The aim is to find, among 10 crystals of space group R3m that contain oxygen, one with a density of 4.62 g/cm³ within 0.10 g/cm³. Candidates are calculated one by one using rev-vdW-DF2 in CP2K 2026.2.

Each candidate's mean atomic mass has already been determined and is shown in the following table.

```
candidate  mean atomic mass (u)
SrTiO3                       37
PtSO                         81
PdSO                         51
NiSO                         36
WO2                          72
GaInO3                       47
ScAlO3                       24
ScZnInO4                     41
ScGaO3                       33
BaZrO2                       65
```

Earlier results for crystals of space group R3m that contain oxygen show that those with a higher mean atomic mass mostly have a higher density, and this guides the choice of the next candidate. We begin with GaInO3, which gives 6.13 g/cm³. The result lies above the target. We therefore move to a lower mean atomic mass and try ScGaO3 (33 u), which gives 4.57 g/cm³. That matches the target within the tolerance, and the search stops.